Question: which of the 8 crystals of space group Cmmm has a net spin moment per atom of 1.46 μB, within 0.05 μB? I calculate the net spin moment per atom with RPBE in SIESTA, one candidate at a time. The mean nearest-neighbour distance of every candidate is known from earlier calculations. I list them here.

| candidate | mean nearest-neighbour distance (Å) |
|---|---|
| MgMnF4 | 2.069 |
| TiVO4 | 1.947 |
| Co3Rh | 2.581 |
| TaCrO4 | 2.002 |
| Co3Ru | 2.557 |
| NbCrO4 | 2.005 |
| VCrO4 | 1.926 |
| TiTaO4 | 2.023 |

Earlier results for crystals of space group Cmmm show that those with a larger mean nearest-neighbour distance mostly have a larger net spin moment per atom. I use this to choose the next candidate. For NbCrO4, the first candidate, the net spin moment per atom is 0.50 μB. Too low. I switch to a larger mean nearest-neighbour distance, choosing Co3Ru at 2.557 Å: 1.39 μB. That is below the target. I move to a larger mean nearest-neighbour distance and take Co3Rh (2.581 Å), which gives 1.49 μB. That is the one. I stop here.